The objective was an electron affinity of 4.288 eV, within 0.100 eV, from one of 11 films that contain oxygen. Candidates were calculated one after another in VASP 6.6.1 with r2SCAN. The geometries used were taken from prior relaxations with PBE. Previously calculated band gaps of the candidates are listed below.

\begin{tabular}{lrrr}
\hline
candidate & crystal structure & film & band gap (eV) \\
\hline
LiBiO3(11-20) & R-3c & 5.5 Å & 0.715 \\
Li2NbBiO6(11-20) & R-3 & 10.5 Å & 1.062 \\
Lu2O3(0001) & P-3m1 & 5.8 Å & 4.264 \\
Al4GeO8(001) & C2/m & 15.2 Å & 2.472 \\
SiO2(110) & I-42d & 7.1 Å & 4.133 \\
NbVO4(100) & I-4m2 & 3.9 Å & 0.527 \\
GeSnO4(010) & P2\_1/c & 9.4 Å & 1.997 \\
Ba2PbO4(001) & I4/mmm & 20.1 Å & 1.460 \\
CdPdO2(110) & Pmna & 7.0 Å & 0.646 \\
ScNbO4(001) & I4\_1/a & 10.6 Å & 3.650 \\
KClO3(100) & Pnma & 6.9 Å & 6.188 \\
\hline
\end{tabular}

Previous results for films that contain oxygen had shown that a larger band gap was mostly accompanied by a smaller electron affinity, and the next pick was based on this.

1. The initial candidate, Lu2O3(0001), yielded an electron affinity of 2.703 eV.
2. To bring the value up, a smaller band gap was needed. Al4GeO8(001), at 2.472 eV, was calculated and returned 4.450 eV.
3. With the result too high, the search moved to a larger band gap: ScNbO4(001) (3.650 eV), which gave 4.284 eV.

The requirement was met, and no further crystals were examined.